# Locating a crystal of required minimum direct gap among crystals that contain arsenic

A crystal is sought among 11 crystals that contain arsenic whose minimum direct gap lies within 0.08 eV of 4.91 eV. The candidates are calculated in turn with AM05, run in VASP.

The table below gives the mean nearest-neighbour distance of every candidate, taken from earlier calculations.

```
candidate    structure  mean nearest-neighbour distance (Å)
BAsO4              I-4                                1.513
Al2GaSb2As        P3m1                                2.561
ZnAgAsO4           I-4                                1.841
CdSiAs2          I-42d                                2.437
CaSiAs2          I-42d                                2.492
LiZr2AsO6       P4/mmm                                2.183
Al3AsP2           P3m1                                2.384
In3AsP2           P3m1                                2.564
GaAlAs2             Cm                                2.454
AlGa2As3          Imm2                                2.456
Al2Ga2InAs5       Imm2                                2.480
```

For crystals that contain arsenic, earlier results suggest that a larger mean nearest-neighbour distance usually comes with a smaller minimum direct gap, so the choice follows that trend.

We start with Al3AsP2, which gives 2.39 eV.

The last value is too low. Choosing a smaller mean nearest-neighbour distance leads to ZnAgAsO4, with a mean nearest-neighbour distance of 1.841 Å, which gives 1.37 eV.

The result for ZnAgAsO4 departs from the expected trend and takes the value away from the target, so the mean nearest-neighbour distance cannot be all that matters. The search continues. A candidate with a smaller mean nearest-neighbour distance should bring the value up. The next one is BAsO4, whose mean nearest-neighbour distance is 1.513 Å, and it gives 4.96 eV.

This matches the target of 4.91 eV within the tolerance. The crystal sought has been found.